Search over biaxial strain in the (111) plane for a chosen minimum direct gap of ZnSe (zinc blende)

The task is to find the biaxial strain in the (111) plane at which the minimum direct gap of ZnSe (zinc blende) reaches 0.77 eV, within 0.02 eV. Calculations with PBEsol+D3 in GPAW 26.7.0 answer this. These calculations start from structures relaxed with PBE. Calculations are available only at 0, +1, +2 and +3 %.

At 0 %, the first run gives 1.06 eV. The first run used an extreme setting. Its value was too high. Only settings on one side remain. The next run uses +2 %. It gives 0.85 eV. A straight line through the last two runs reaches the target at about +2.8 %. The nearest available setting is +3 %. It gives 0.76 eV. The target of 0.77 eV is reached within the tolerance. The search ends after three runs.